### Biaxial strain in the (001) plane required for a target in-plane stress in Hf4CN3 (Cmmm)

Calculations with PBE in the unnamed code are used to find the biaxial strain in the (001) plane at which Hf4CN3 (Cmmm) has an in-plane stress of 2.3 GPa, within 0.5 GPa. Runs are possible only at the following settings: -1, -0.5, +0.5 and +1 %.

At +1 %, a value of 5.1 GPa is obtained in the first run. The value obtained so far is too high. Since more stretching needs more tensile stress, +0.5 % was run next, and 2.6 GPa was obtained. With this, 2.3 GPa is reached within the tolerance, and no further setting is tried.